## Which of the single layers that contain sulfur has the wanted electron affinity

This entry searches 13 single layers that contain sulfur for one whose electron affinity is 5.4 eV to within 0.1 eV. Candidates are calculated one after another with rev-vdW-DF2, using VASP.

Values of the band gap from earlier calculations are available for all candidates and are shown below.

| candidate | band gap (eV) |
|---|---|
| HfSn2Se5S | 0.3 |
| Bi2S3 | 1.1 |
| Hg4TeSO8 | 2.1 |
| Pt2SnSe4S2 | 1.6 |
| Zr2Se3S | 0.5 |
| InS | 1.8 |
| ZrSnS4 | 0.2 |
| PdS2 | 1.3 |
| Ge6Sn2Se5S3 | 1.1 |
| In2SeS | 1.6 |
| MoS2 | 1.8 |
| Sn2SbS2I3 | 1.1 |
| HfSn2S6 | 0.9 |

Earlier results for single layers that contain sulfur point to a tendency for the electron affinity to be smaller when the band gap is larger, and the search makes use of this. First to be calculated is Pt2SnSe4S2, which comes out at 4.5 eV. The value is too low, which points to a smaller band gap. The next choice, Bi2S3 at 1.1 eV, yields 5.5 eV. This result lies within the tolerance, and the crystal is the one sought.